The aim is to find which of 11 crystals of space group I4/mmm has a Debye temperature of 301.14 K, within 20.00 K. The Debye temperature is calculated for one candidate at a time with PBEsol in VASP 6.6.1.

For each candidate, the mean nearest-neighbour distance has been determined in earlier calculations:

```
candidate,mean nearest-neighbour distance (Å)
V2Sn,2.6194
CaRu2As2,2.5737
BePd2,2.3910
Ti3C2N,2.1219
YSc2InN4,2.3028
Au3Sn,2.9541
Cu2PtRh,2.6074
Pb5Se4S,3.0056
Hf2Cd,3.0328
Al2Fe,2.4670
GaIn2N3,2.1723
```

Among crystals of space group I4/mmm, earlier calculations indicate that those with a larger mean nearest-neighbour distance generally have a lower Debye temperature, and the selection was made on this basis.

The search begins with Pb5Se4S, which gives 210.58 K.

To raise the result, a candidate with a smaller mean nearest-neighbour distance is selected: Au3Sn (2.9541 Å), giving 95.36 K.

The result for Au3Sn moved away from the target, contrary to the rule of thumb, so the mean nearest-neighbour distance does not alone determine the outcome. The search continues. To raise the result, a candidate with a smaller mean nearest-neighbour distance is selected: Cu2PtRh (2.6074 Å), giving 313.33 K.

As the result lies within the tolerance, the search ended with this crystal.